Ge (diamond): vary thickness of a hydrogen-capped film with (111) faces until the band gap is 0.34 eV (tolerance 0.01 eV). Calculated with PBE using GPAW 26.7.0. Input structures: relaxed with PBEsol. Runs are available only at 9.8, 13.1, 16.4 and 19.7 Å.

Initial setting 13.1 Å, result 0.46 eV.

Above target, direction unknown from one point. Second run at 19.7 Å gives 0.35 eV.

That meets the tolerance. No further runs needed.